# Finding the biaxial strain in the (001) plane that gives PbTe (NiAs type) a wanted mean nearest-neighbour distance

Question: at what biaxial strain in the (001) plane is the mean nearest-neighbour distance of PbTe (NiAs type) equal to 3.2386 Å, within 0.0020 Å? Method: r2SCAN calculations with GPAW. Only the settings -4.5, -3, -1.5 and 0 % are available for runs.

The search begins at −3 %, which gives 3.2517 Å. The value is too high. Since stretching a crystal usually moves its atoms apart, the next setting to try is −4.5 %, which gives 3.2378 Å.

The result is within the tolerance, so no more runs are needed. The search took two runs. An interpolation between the runs puts exactly 3.2386 Å at about −4.41 %.